**Matching a wanted minimum direct gap within a set of crystals of three elements**

Which of 9 crystals of three elements has a minimum direct gap of 3.17 eV, within 0.10 eV? The minimum direct gap is calculated for one candidate at a time, with r2SCAN+D3(BJ) in the unnamed code.

Earlier calculations give the formation energy of each candidate. The table lists these values.

```
candidate	structure	formation energy (eV/atom)
Ca2PN3	Cmce	-1.4142
GaB2N3	R32	-0.5819
Zr3HfO8	Pm-3m	-3.7483
LaScO3	Pnma	-3.8921
LiHO	P4/nmm	-1.6730
ZnSiN2	P3m1	-0.6724
AuBS2	I-42d	-0.2017
ZrHfO4	Pmmn	-3.7766
SiGeS4	I4_1/a	-0.6195
```

Earlier results for crystals of three elements show a trend. Those with a higher formation energy mostly have a smaller minimum direct gap. We use this to guide the choice.

First, ZnSiN2 is calculated. The result is 1.25 eV. This is too low, so the next candidate has a lower formation energy: Ca2PN3, with -1.4142 eV/atom. It gives 3.16 eV. The value fits the target within the tolerance. The search ends after two runs.